Goal: the biaxial strain in the (001) plane where Rb2PdCl4 (P4/mmm)'s mean nearest-neighbour distance comes to 2.6536 Å, within 0.0006 Å. Calculations are done with PBE in GPAW 26.7.0. Runs are possible only at 0, +0.8, +1.6 and +2.4 %.

At 0 %, the first run gives 2.6459 Å.

The current value is too low. Physics tells us that stretching a crystal usually moves its atoms apart. This points to +1.6 %, which gives 2.6533 Å.

This meets the target 2.6536 Å. No further runs are needed.